Screening bismuth-doped crystals for a target substitution energy

The task is to find, among 12 bismuth-doped crystals, one with a substitution energy of 2.849 eV to within 0.200 eV. I run SevenNet-0+D3(BJ) in SevenNet 0.13.0 for one candidate after another. I list below the known change in volume per atom of the candidates, as obtained in earlier calculations.

| candidate | crystal structure | defect | change in volume (%) |
|---|---|---|---|
| WMoTeS3 | P3m1 | Bi-doped, cell of 36 atoms | 3.2 |
| ZnCd5Se6 | R3 | Bi-doped, cell of 24 atoms | 1.8 |
| ZrSnSe4 | P-3m1 | Bi-doped, cell of 24 atoms | −1.7 |
| GaIn3TeSe3 | P3m1 | Bi-doped, cell of 32 atoms | 2.0 |
| ZrHfS4 | C2/m | Bi-doped, cell of 36 atoms | 1.6 |
| Si2GeN4 | Cc | Bi-doped, cell of 28 atoms | 4.5 |
| GaInTeSe | R3m | Bi-doped, +1% biaxial strain in the (0001) plane, cell of 28 atoms | 1.7 |
| SnSiO4 | Cmmm | Bi-doped, cell of 24 atoms | 8.8 |
| K2BaMgP2O8 | P-3m1 | Bi-doped, cell of 42 atoms | 5.1 |
| Mg2SiSnN4 | I-4 | Bi-doped, cell of 32 atoms | 3.4 |
| TiSn2Se3S3 | P3m1 | Bi-doped, cell of 36 atoms | 1.0 |
| Sn2SeS3 | Pmc2_1 | Bi-doped, cell of 24 atoms | 1.9 |

I choose the next candidate using a trend seen earlier for bismuth-doped crystals: where the change in volume per atom is larger, the substitution energy is mostly higher as well.

I start with Bi-doped Mg2SiSnN4, which gives 3.769 eV.

That is too high, so I take a crystal with a smaller change in volume per atom next: Bi-doped GaIn3TeSe3, whose change in volume per atom is 2.0 %. It gives 1.721 eV.

Drawing a straight line through the last two points, I expect the target near a change in volume per atom of 2.8 %. I take Bi-doped WMoTeS3, at 3.2 % the nearest one left, and get 2.734 eV.

This crystal meets the target, and I end the search.